Among 8 films with (001) faces that contain indium, a crystal with a surface energy of 0.443 J/m², within 0.040 J/m², is sought. The candidates are calculated individually with PBE in Quantum ESPRESSO. Earlier calculations provide the mean nearest-neighbour distance for every candidate, as given in the following table.

| candidate | crystal structure | film | mean nearest-neighbour distance (Å) |
|---|---|---|---|
| In2Ni3Bi2(001) | C2/m | 5.2 Å | 2.577 |
| Sc2InN3(001) | Immm | 4.8 Å | 2.250 |
| In2B(001) | Pnnm | 3.8 Å | 2.212 |
| InTe(001) | rock salt | 6.3 Å | 3.045 |
| InBi(001) | P4/nmm | 20.1 Å | 3.127 |
| InN(001) | rock salt | 7.1 Å | 2.334 |
| In3Ru(001) | P4_2/mnm | 11.1 Å | 2.702 |
| In2AuSn2(001) | C2/m | 6.4 Å | 2.966 |

Earlier results for films with (001) faces that contain indium show that those with a larger mean nearest-neighbour distance mostly have a lower surface energy. This relation guides the choice of the next candidate. The first result, for InBi(001), is 0.181 J/m². The result is too low, so a crystal with a smaller mean nearest-neighbour distance is taken next: In2AuSn2(001), with a mean nearest-neighbour distance of 2.966 Å. It gives 0.289 J/m². A straight line through the last two results puts the target at a mean nearest-neighbour distance of about 2.736 Å. Of the remaining candidates, In3Ru(001) comes closest (2.702 Å), and it gives 1.248 J/m². The search is concluded without success. On the evidence so far, and following the rule that directed the search, a mean nearest-neighbour distance between 2.702 Å and 2.966 Å would be required. No candidate yet untried lies in that interval. The result nearest to it was 0.289 J/m², obtained for In2AuSn2(001).